Target: a band gap of 0.6 eV (within 0.1 eV) for AlSb (zinc blende). The biaxial strain in the (111) plane is varied and each setting is calculated with PBEsol in FLEUR. The entries for this crystal cover 0, +1, +2 and +3 % and no other settings.

At 0 %, the starting point, the result is 1.1 eV. A value above the target at the end of the range leaves only one direction open. The run with +1 % comes next and gives 1.0 eV. The last step went the right way but not far enough, so +3 % is next. It gives 0.6 eV. This meets the target: at +3 % the result is 0.6 eV, after three runs.